# Tuning the mean nearest-neighbour distance of CdSe (zinc blende) by strain along [110] under uniaxial stress

This section determines, by LDA calculations in CP2K, the strain along [110] under uniaxial stress for which the mean nearest-neighbour distance of CdSe (zinc blende) is 2.6167 Å, within 0.0004 Å. Results may be obtained at -3, -1.5, 0, +1.5 and +3 %, but not at intermediate or other settings.

A first calculation at -1.5 % gives a value of 2.6100 Å.

At this stage the result was too low. It is known that stretching a crystal usually moves its atoms apart. Accordingly, the search moved to +1.5 %, where the calculated value was 2.6166 Å.

This result lies within the tolerance, and the search ended.